# The volume per atom of Ba2HgB2O6 (R-3m) as a function of pressure

The study seeks the pressure at which Ba2HgB2O6 (R-3m) has a volume per atom of 13.302 Å³, within 0.090 Å³. We run PBE in Quantum ESPRESSO to find it. Runs are available at 0, 4, 8 and 12 GPa and at no other setting.

The first run, at 0 GPa, gives 14.561 Å³. The value so far is too high. Since pressure lowers the volume per atom, the search moves to 8 GPa, which gives 13.277 Å³. That meets the target of 13.302 Å³ within the tolerance, and the search stops after two runs.